For InS (P-6m2), the biaxial strain in the (0001) plane is adjusted until the density comes to 4.599 g/cm³, within 0.020 g/cm³. The density is calculated with PET-MAD-S 1.6+D3(BJ) in UPET. Runs are available only at -1.5, 0, +1.5 and +3 %.

The first setting is 0 %. It gives 4.653 g/cm³. So far the result is too high. Because stretching a crystal usually lowers its density, the search moved to +1.5 %. That run gave 4.568 g/cm³. No setting meets the target of 4.599 g/cm³. The two neighbouring settings 0 % and +1.5 % give results on either side of it. Both miss the tolerance. The best available setting is +1.5 %, which gives 4.568 g/cm³. Linear interpolation puts the target near +1.0 %.